# Strain along [001] under uniaxial stress as a means of setting the volume per atom of BaSrRu2O6 (Amm2)

For BaSrRu2O6 (Amm2), the question is which strain along [001] under uniaxial stress brings the volume per atom to 12.60 Å³, within 0.01 Å³. This is answered by calculations with vdW-DF-cx in SIESTA. Runs are limited to -0.5, 0, +0.5 and +1 %, and no intermediate settings are available.

The first run, at 0 %, gives 12.63 Å³. So far the value is too high. It is known that stretching a crystal usually gives it more volume. The search therefore moves to -0.5 %, which gives 12.60 Å³. The result is within the tolerance of the target value, so no further runs are needed.